Target: a lattice parameter c of 7.420 Å for Nb2VN3 (P-3m1), within 0.002 Å, reached by adjusting the pressure. Method: PBEsol, in VASP. The possible settings for a run are limited to 0, 1.5, 3 and 6 GPa, so the answer has to be found among these values.

We begin at 0 GPa, which yields 7.441 Å. The value so far is too high. Since pressure usually shortens the lattice parameters, the next run moves to 3 GPa, which gives 7.420 Å. The deviation from the target is now within the tolerance. The search therefore ends after two runs.